At what share of Se replaced by Te does the lattice parameter a of In6Se5S (Cm) reach 12.1852 Å, within 0.0200 Å? Calculations with PBE+D3(BJ) in VASP answer this question. Runs are possible at 0, 40, 60, 80 and 100 % and at no other setting.

Starting at 0 %, we obtain 11.8435 Å. With the first run at the edge of the range and its value too low, one side of the range is closed. The next run is at 40 %. Its value is 11.9598 Å. The target is still ahead. The next setting, 80 %, gives 12.0750 Å.

A further step in the same direction is needed. The run at 100 % gives 12.1976 Å. The tolerance is satisfied. The search therefore ends. By interpolation, a value of precisely 12.1852 Å corresponds to about 98.0 %.